Target: a lattice parameter c of 6.9299 Å for SiGe2Pb (P3m1), within 0.0100 Å. To get there, the pressure is changed and each run is calculated in CP2K with PBEsol. We can set up runs at 0, 1.5, 3, 4.5 and 6 GPa and at no other setting.

At 0 GPa the result is 7.0900 Å. So far the value is too high. Known from physics: pressure usually shortens the lattice parameters. Next run uses 3 GPa and gives 6.9823 Å. A straight line through the last two runs reaches the target at about 4.5 GPa. The nearest available setting is 4.5 GPa, which gives 6.9368 Å. Target reached, and the search ends after three runs.